Locating the pressure at which TiSi2SnC2 (P3m1) reaches a target maximum atomic spin moment

We want to find the pressure at which TiSi2SnC2 (P3m1) has a maximum atomic spin moment of 0.176 μB, give or take 0.007 μB. The runs use vdW-DF in SIESTA. Structural relaxation was done beforehand with PBEsol. Only the settings 0, 2, 4 and 8 GPa can be computed, and the search is restricted to these values.

A first run at 0 GPa yields 0.249 μB. Because the first run already sat at the end of the range and came out too high, every remaining setting lies on one side of it. We therefore continued with 2 GPa and obtained 0.205 μB. A straight line through the last two runs reaches the target at about 3.3 GPa. The nearest available setting is 4 GPa, which gives 0.173 μB. With this result inside the tolerance, the search is complete. It took three runs in total.